## A crystal with the wanted band gap among crystals that contain lithium

To find a band gap of 5.194 eV within 0.200 eV among 12 crystals that contain lithium, we calculated the candidates one at a time with HSE06@PBE in GPAW. Before these calculations, all structures had been relaxed with PBEsol.

The mean atomic mass is already known for every candidate and is listed below.

| candidate | structure | mean atomic mass (u) |
|---|---|---|
| Li4H4SeSO10 | P1 | 15 |
| CaLiHfNbO6 | F-43m | 41 |
| NaLi2S3 | Amm2 | 22 |
| Li2AlGaO4 | C2/m | 22 |
| NaLi3O2 | Pn-3m | 13 |
| CaLi2GeO4 | I-42m | 24 |
| NaLi7O4 | Cm | 11 |
| LiGaC | P6_3/mmc | 30 |
| LiCl | rock salt | 21 |
| LiNbO3 | Pna2_1 | 30 |
| K2Li2I2O | I4/mmm | 52 |
| BaLi4Se2I2 | P4/mmm | 64 |

In earlier results for crystals that contain lithium, the ones with a higher mean atomic mass have mostly had a smaller band gap. We use this to pick the next candidate.

The search begins with BaLi4Se2I2, at 2.304 eV. Since that is too low, we pick K2Li2I2O, whose mean atomic mass is lower at 52 u. Its result is 4.303 eV. A linear estimate from the last two results points to a mean atomic mass of about 47 u. The closest remaining candidate is CaLiHfNbO6, at 41 u, and it gives 4.463 eV. Too low. We move to a lower mean atomic mass and try LiNbO3 (30 u), which gives 5.133 eV. This is the crystal the search was after, found after four runs.